# Finding the share of Sn replaced by Ge that gives Sn (diamond) the wanted density

Which share of Sn replaced by Ge gives Sn (diamond) a density of 5.350 g/cm³, within 0.002 g/cm³? Calculations with PBE in VASP will tell us. Before guessing, remember that the setting can only be 0, 12.5, 62.5, 87.5 and 100 %, because those are the runs we are able to do.

The first run, at 62.5 %, gives 5.255 g/cm³.

Too low, then. With a single point there's no telling which direction helps, so we try 12.5 % and get 5.351 g/cm³.

Close enough to 5.350 g/cm³, and the search ends after two runs.